Target: a density of 5.132 g/cm³ for K2BiSbO6 (R3), within 0.020 g/cm³. Setting: biaxial strain in the (10-10) plane. Method: PBEsol in SIESTA. For this, the options are -4.5, -3, -1.5 and 0 %, with nothing outside that list.

At −4.5 %, the first result is 5.361 g/cm³. So far the result is too high, and stretching a crystal usually lowers its density. That points to −3 %, and the run there gives 5.263 g/cm³. Drawing a straight line through the last two results puts the target near −1.0 %. We run the nearest available setting, −1.5 %, and get 5.166 g/cm³. The last step went the right way but not far enough, so the next run goes further, to 0 %. It gives 5.070 g/cm³. No setting hits the target. −1.5 % and 0 % are neighbouring settings whose results bracket 5.132 g/cm³, but neither is within tolerance. The closer one is −1.5 %, at 5.166 g/cm³, and a straight line between the two results crosses 5.132 g/cm³ at about −1.0 %.

For reference, the runs described so far are collected below in the order in which they were made.

\begin{tabular}{lr}
\hline
strain (\%) & density (g/cm³) \\
\hline
-4.5 & 5.361 \\
-3 & 5.263 \\
-1.5 & 5.166 \\
0 & 5.070 \\
\hline
\end{tabular}